We want to find the biaxial strain in the (001) plane at which MgGa4CdO8 (F-43m) has a density of 5.885 g/cm³, give or take 0.008 g/cm³. To get there we run LDA calculations in SIESTA. The settings we can run are -2, -1, 0, +1 and +2 %, and those are the only ones available to us.

Starting at 0 %, we get 5.957 g/cm³.

The value so far is too high. We know that stretching a crystal usually lowers its density, so the next setting should be on the side this points to. That is +2 %, and it gives 5.887 g/cm³. That falls within the tolerance, so we are done.